ZrHf3O8 (Amm2): setting the volume per atom by changing the biaxial strain in the (100) plane

For ZrHf3O8 (Amm2), the biaxial strain in the (100) plane is changed until the volume per atom is 11.05 Å³, within 0.02 Å³. All runs are done with PBEsol in Quantum ESPRESSO. Only the values -0.8, 0, +0.8 and +1.6 % can be sampled in the calculations.

We start at 0 %. The result is 10.94 Å³.

The value is too low at this point. We moved to +0.8 %, since stretching a crystal usually gives it more volume. The new value is 11.05 Å³.

This meets the target of 11.05 Å³ within the tolerance. The search ends.